In-plane stress of Pt5Te3Se6S (P3m1) as a function of biaxial strain in the (0001) plane

At which biaxial strain in the (0001) plane does the in-plane stress of Pt5Te3Se6S (P3m1) reach −1.36 GPa, within 0.10 GPa? r2SCAN+D3(BJ) calculations in VASP 6.6.1 are used to find out. No settings other than -1, -0.5, +0.5 and +1 % can be run.

A first calculation at −0.5 % returns −0.72 GPa.

Because more stretching needs more tensile stress, a value that is too high points to −1 % as the next setting. That run gives −1.32 GPa. The run at −1 % gives −1.32 GPa, which is close enough to −1.36 GPa. In total, two runs were needed.